The aim was a mean nearest-neighbour distance of 2.02 Å for Mg2ZnCdO4 (Pm), to within 0.02 Å, by adjusting the share of O replaced by S. The calculations used LDA in SIESTA. Calculations can only be run at the following settings: 0, 25, 50, 75 and 100 %.

At 50 %, the calculation gives 2.08 Å. Too high, but with only one run the direction is unknown. A run at 0 % gave 1.98 Å.

Linearly, the target would be reached at about 20 %. The nearest setting available is 25 %, and it yields 2.02 Å. That is close enough to the target of 2.02 Å, and the search concludes after three runs.